Which of 10 crystals that contain indium has a band gap of 1.9 eV, within 0.1 eV? The band gap is calculated for one candidate at a time, with PBE in VASP. Before these calculations, the geometries were relaxed with PBEsol.

The mean atomic mass is already known for every candidate:

| candidate | structure | mean atomic mass (u) |
|---|---|---|
| BaIn2Si2O8 | P-3 | 42.4 |
| In2NiAu4Sn | Pmm2 | 149.4 |
| BeInN | Cmce | 45.9 |
| YInGeSe4 | I-4m2 | 84.6 |
| ScZnInO4 | R3m | 41.3 |
| YSc2InN4 | Cmme | 43.7 |
| BaSrIn2As2 | Pm | 100.7 |
| AlInAsP | R3m | 61.9 |
| In4BSb3As2 | R3m | 98.5 |
| In2AuCl3 | P-3m1 | 88.8 |

Known trend for crystals that contain indium: as mean atomic mass rises, band gap mostly falls. The choice of candidates follows this.

The search starts with YSc2InN4, which gives 0.7 eV. That is too low. Next comes a crystal with a lower mean atomic mass: ScZnInO4, at 41.3 u. It gives 1.9 eV. This is the crystal the search was for. The search ends.